Question: at which pressure does the density of LaAlO3 (R-3c) reach 6.567 g/cm³, within 0.020 g/cm³? We answer this with PBE+D3 calculations in SIESTA. Runs are only possible at 0, 3, 6 and 12 GPa.

Starting point: 0 GPa. This gives 6.455 g/cm³. The last result is too low. The relevant physics is that pressure raises the density. 3 GPa lies on the side this suggests. Its result is 6.557 g/cm³. This value is close enough to the target of 6.567 g/cm³. The search took two runs.